Calculations with LDA in VASP 6.6.1 serve to locate the biaxial strain in the (010) plane at which Ni2PtRuGe4 (Pm) reaches a density of 10.509 g/cm³, within 0.005 g/cm³. The available settings were limited to -0.75, 0, +0.75 and +1.5 %.

The search begins at +0.75 %, with a result of 10.470 g/cm³. With the value too low, the choice of the next setting follows from the fact that stretching a crystal usually lowers its density. It is -0.75 %, with a result of 10.523 g/cm³. Since the results at -0.75 % and +0.75 % bracket the target, 0 % is tried next and gives 10.506 g/cm³. Here the target of 10.509 g/cm³ is met within the tolerance, after three runs in total.